## Adjusting pressure to reach a target maximum zone-centre phonon frequency without LO shift in SiO2 (Pa-3)

Calculations at the vdW-DF3-opt1 level in Quantum ESPRESSO are used here to find at which pressure the maximum zone-centre phonon frequency without LO shift of SiO2 (Pa-3) equals 808.8 cm⁻¹, within 0.9 cm⁻¹. For now, the runs are limited to the settings 0, 1.5, 3 and 6 GPa.

A first run at 0 GPa comes out at 804.1 cm⁻¹.
Too low at the extreme setting means the remaining settings are all on one side. The next run uses 3 GPa and returns 812.8 cm⁻¹.
Using a straight line through the two latest results gives about 1.6 GPa, and the run at 1.5 GPa, the nearest setting, gives 808.5 cm⁻¹.
That is close enough to 808.8 cm⁻¹, and the search stops after three runs.